## Selection of a crystal by Young's modulus from crystals that contain cadmium

We sought, among 9 crystals that contain cadmium, a crystal with a Young's modulus of 66.8 GPa to within 2.0 GPa. Candidates were calculated one after another with PET-OMat-S using UPET. Values of the volume per atom from earlier calculations are collected for all candidates in the following table.

| candidate | volume per atom (Å³) |
|---|---|
| Cd3SeS2 (I-4m2) | 27.36 |
| Al3CdNi12 (P4/mmm) | 11.66 |
| Cd3Hg3Te5Se (P3m1) | 35.55 |
| Mg2CdCoO4 (Pm) | 13.36 |
| Cd4Co3 (C2/m) | 17.12 |
| Mg3ZnCdTe5 (Pm) | 33.89 |
| MgCd3Se2S2 (Cm) | 27.17 |
| Cd4HgTe5 (I-4) | 36.50 |
| Cd2GePbAs4 (I-4) | 28.76 |

Earlier results establish a tendency within crystals that contain cadmium: those with a larger volume per atom mostly have a lower Young's modulus. The candidates were chosen with this in mind.

The search started with Mg3ZnCdTe5, whose Young's modulus comes out as 35.7 GPa. As the result falls short of the target, we turned to a crystal with a smaller volume per atom, namely Cd3SeS2 (27.36 Å³), which yields 45.2 GPa. The value lies below the target. The next candidate, MgCd3Se2S2, has a smaller volume per atom of 27.17 Å³ and gives 44.2 GPa. Contrary to the rule of thumb, the result for MgCd3Se2S2 moved away from the target, indicating that the volume per atom is not the only factor. To raise the result, we selected a crystal with a smaller volume per atom: Cd4Co3, at 17.12 Å³. Its calculation yields 65.8 GPa. This crystal thus satisfies the target of 66.8 GPa within the tolerance and is the one sought.